The search determines the pressure at which the density of Pt (fcc) reaches 21.89 g/cm³ to within 0.07 g/cm³, using EAM calculations in LAMMPS. The computed data cover only the settings 0, 5, 10 and 20 GPa.

Initially, at 0 GPa, the value is 21.51 g/cm³. With the current value too low, the search moves to 5 GPa, because pressure raises the density. This setting gives 21.88 g/cm³. This meets the target within the tolerance and concludes the search.